Target: a volume per atom of 13.34 Å³ for V6SiGe (Pm-3), within 0.01 Å³. Setting varied: strain along [001] under uniaxial stress. Each run is calculated with SevenNet-l3i5 in SevenNet 0.13.0. The set of permitted settings is limited to -2.4, -1.2, 0, +1.2 and +2.4 %.

At −1.2 %, the first run yields 13.26 Å³. +1.2 % is chosen next because the value is too low and stretching a crystal usually gives it more volume. The calculation returns 13.34 Å³. The result matches the target 13.34 Å³ within the tolerance, so no further runs are needed.